### Matching a target Debye temperature within crystals of four elements

Among 11 crystals of four elements, we searched for one with a Debye temperature of 418.4 K, within 20.0 K, calculating the Debye temperature with SevenNet-0+D3(BJ) in SevenNet for one candidate at a time. Earlier calculations had provided the volume per atom for every candidate, as summarised in the following table.

| candidate | volume per atom (Å³) |
|---|---|
| ScTaPb2O6 (Amm2) | 13.9 |
| ZnBe2Cd3S6 (P1) | 19.9 |
| Sr2ZrTiO6 (Amm2) | 13.5 |
| Hf2SiSnO8 (Cmm2) | 11.3 |
| Hg3PBrO4 (P2_13) | 16.9 |
| K3NaS2O8 (P-3m1) | 14.6 |
| AlGa3B2P6 (Pm) | 16.8 |
| Zr2SiSnO8 (Imm2) | 11.6 |
| AlGaCu2O4 (P-3m1) | 10.5 |
| Cs2GePbCl6 (Fm-3m) | 32.9 |
| LuAl2GaO6 (C2/m) | 11.4 |

Among crystals of four elements, a larger volume per atom had mostly gone with a lower Debye temperature in earlier results, and this was used to select the next candidate. The first candidate was AlGaCu2O4, with a calculated Debye temperature of 484.0 K. To lower the result, we selected Sr2ZrTiO6, whose volume per atom of 13.5 Å³ was larger, and obtained 420.0 K. This crystal was accordingly the one sought, and no further candidates were examined after two runs.